## Selecting one of the crystals of three elements by longitudinal speed of sound

This section searches 16 crystals of three elements for one with a longitudinal speed of sound of 10.271 km/s within 0.200 km/s. Each candidate's longitudinal speed of sound is calculated in turn with MACE-MPA-0, using MACE.

The candidates and their volume per atom, as obtained in earlier calculations, are tabulated below.

```
candidate  structure  volume per atom (Å³)
ZrTiGe         P-62m                 17.99
MgSiN2           R3m                 11.08
ZrTiW12         Cmmm                 16.41
TaNbN2           P-6                 11.47
Cs2MoCl6       Fm-3m                 34.83
ScAl3N4        Pm-3m                  9.45
MnNi6Pt         Pmm2                 11.85
Ga2PdPt5      I4/mmm                 15.31
NbAg3O4         C2/c                 16.72
Hf3Ge3N8          Pm                 14.35
LuY2N3         P-3m1                 14.38
Ga2SbAs        P-4m2                 26.72
HfV3Se8           P1                 20.59
Ga3In5N8         P-4                 14.30
WSiC2         P6_3mc                 11.48
AlIn5As6          Cm                 28.52
```

The choice is guided by earlier results for crystals of three elements, in which a larger volume per atom usually accompanies a lower longitudinal speed of sound.

The search starts with ZrTiW12, which gives 5.120 km/s. The result lies below the target. The next choice, ScAl3N4, has a smaller volume per atom of 9.45 Å³ and gives 10.285 km/s. With this the search is complete after two runs: this is the crystal required.